**A crystal of the required band gap among crystals of space group P2_1/c**

We searched among 11 crystals of space group P2_1/c for one with a band gap of 1.87 eV, within 0.10 eV, calculating the band gap of one candidate at a time with PBEsol in SIESTA 5.4.2. Before these calculations, the crystal structures had been relaxed with r2SCAN. We already had the mean atomic mass for all candidates, as shown in the table.

| candidate | mean atomic mass (u) |
|---|---|
| TaAsO | 91 |
| Al4RuOs | 67 |
| LuYAl2O6 | 41 |
| Mg3WO6 | 35 |
| CaMg2WO6 | 37 |
| LaYAl2O6 | 38 |
| ZrGeO4 | 38 |
| NbSbO4 | 46 |
| Ca2MgWO6 | 38 |
| TaPO | 76 |
| BaSnS2 | 80 |

For crystals of space group P2_1/c, earlier results indicated that a higher mean atomic mass mostly went with a smaller band gap. We used this to choose among the candidates.

A first run was made for Ca2MgWO6, giving 3.31 eV.

Being too high, the result led to the choice of Al4RuOs, a crystal with a higher mean atomic mass of 67 u, which yielded 0.00 eV.

A straight line through the last two results put the target at a mean atomic mass of about 51 u. Of the remaining candidates, NbSbO4 came nearest, at 46 u, and gave 2.15 eV.

The search was closed after three runs. Based on what had been computed and on the rule that steered the choice of candidates, a mean atomic mass between 46 u and 67 u was expected for the wanted crystal. No untried candidate fell between those bounds. The result nearest to the goal was 2.15 eV, obtained for NbSbO4.